## Locating a crystal with a set volume per atom among crystals that contain niobium

Among 13 crystals that contain niobium, one with a volume per atom of 23.02 Å³ (tolerance 0.50 Å³) is sought. Candidates are calculated one by one using PBE in VASP 6.6.1.

For guidance, the mean atomic mass of each candidate is known and tabulated here.

```
candidate    structure  mean atomic mass (u)
NbMo3           P4/mmm                 95.19
CaNb2Sn3O9       P-3m1                 48.40
Nb2CN             R-3m                 52.96
TaNbV3Mn           R3m                 80.27
Nb5SiC6           P31m                 47.06
Nb2Co8CuMo       P-4m2                 68.06
Nb2BiAsS4        P-3m1                 74.74
Ta3NbS10          P4mm                 68.31
Nb2MnNi6As4     Pmn2_1                 68.66
ScNbTe2          P-3m1                 98.27
Ti3Nb2VN6         Amm2                 38.70
Zr2NbMn8Al        P3m1                 61.82
NbCr3N4         P4/mmm                 38.12
```

Among crystals that contain niobium, a higher mean atomic mass has mostly gone with a larger volume per atom in earlier results, and the search uses this to choose the next candidate.

1. First candidate: NbCr3N4. Calculated volume per atom: 9.55 Å³.
2. Since the result is below target, Nb2BiAsS4 is chosen for its higher mean atomic mass of 74.74 u. It gives 20.79 Å³.
3. A straight line through the two latest points meets the target near a mean atomic mass of 82.01 u, so TaNbV3Mn (80.27 u) is chosen. Result: 14.68 Å³.
4. The value for TaNbV3Mn went the wrong way, which shows that mean atomic mass is not all that counts. The search proceeds. Since the result is below target, ScNbTe2 is chosen for its higher mean atomic mass of 98.27 u. It gives 23.03 Å³.

That matches the target of 23.02 Å³, so this crystal is the one sought. The search is complete after four runs.